Target change in volume per atom in lanthanum-doped crystals: candidate search

Search among 12 lanthanum-doped crystals for a change in volume per atom of 4.18 %, within 0.30 %. Method: PBEsol in the unnamed code, one candidate per run. Previously calculated distances to the site's neighbours of the candidates are as follows.

```
candidate   crystal structure                      defect  mean distance to neighbours (Å)
AcN                  wurtzite  La-doped, cell of 36 atoms                            2.436
SrSc2O4                  Cmcm  La-doped, cell of 42 atoms                            2.455
Y5Si3                P6_3/mcm  La-doped, cell of 32 atoms                            3.120
LiNbO3                    R3c  La-doped, cell of 40 atoms                            2.318
Th5Bi3               P6_3/mcm  La-doped, cell of 32 atoms                            3.298
Ba2Nb5O9               P4/mmm  La-doped, cell of 32 atoms                            2.845
VO2                  P4_2/mnm  La-doped, cell of 24 atoms                            2.308
ThSiO4               I4_1/amd  La-doped, cell of 48 atoms                            2.464
ZrHfTi2O8                  Pm  La-doped, cell of 48 atoms                            2.329
TaIrO4                 Pmn2_1  La-doped, cell of 24 atoms                            2.347
Mg2Zn3CdO6                 Cm  La-doped, cell of 36 atoms                            2.256
SrPt2Si                P6_222  La-doped, cell of 36 atoms                            3.496
```

Guide for the choice: in earlier results on lanthanum-doped crystals, those with a larger distance to the site's neighbours mostly had a smaller change in volume per atom. Candidate 1, La-doped Ba2Nb5O9: change in volume per atom -0.67 %. Below target. La-doped Mg2Zn3CdO6, whose distance to the site's neighbours is smaller at 2.256 Å, gives 4.19 %. This crystal matches the target of 4.18 %. The search ends after two runs.